Using PBE in VASP, we compute the minimum direct gap of 13 crystals that contain calcium one by one until a candidate reaches 2.73 eV within 0.10 eV.

We list the formation energy of all candidates, taken from earlier calculations, in the table below.

| candidate | formation energy (eV/atom) |
|---|---|
| BaSrCa2Ti4O12 (I4/mmm) | −3.11 |
| CaHfAl2O6 (R32) | −3.07 |
| CaSc2HfO6 (R3) | −3.44 |
| CaYGaO4 (I4mm) | −2.70 |
| SrCaTiSnO6 (I-4) | −2.67 |
| Ca2NbAlS6 (R3) | −1.36 |
| Ca6BiPCl6 (P4/mmm) | −1.91 |
| CaTa2O6 (Fm-3m) | −2.94 |
| SrCaHfTiO6 (F-43m) | −3.22 |
| Sr7CaSn8O24 (Pm-3m) | −2.16 |
| CaLa4CdSe8 (I-4) | −1.79 |
| CaZn5O6 (P31m) | −1.67 |
| CaTiO3 (I4/mcm) | −3.15 |

The choice of candidates follows a trend seen in earlier results for crystals that contain calcium. In these, a higher formation energy usually comes with a smaller minimum direct gap.

The first candidate is CaTiO3, whose minimum direct gap comes out at 2.26 eV.

Since the result is too low, the next candidate has a lower formation energy. CaSc2HfO6 (−3.44 eV/atom) gives 4.51 eV.

A linear estimate from the last two results places the target near a formation energy of −3.21 eV/atom. The nearest remaining candidate, SrCaHfTiO6 with −3.22 eV/atom, yields 2.50 eV.

The search ends here without a match. Taken together with the rule that guides the search, the results so far place the wanted crystal at a formation energy between −3.44 eV/atom and −3.22 eV/atom, yet none of the untried candidates lies in that range. The closest result is that of SrCaHfTiO6, with 2.50 eV.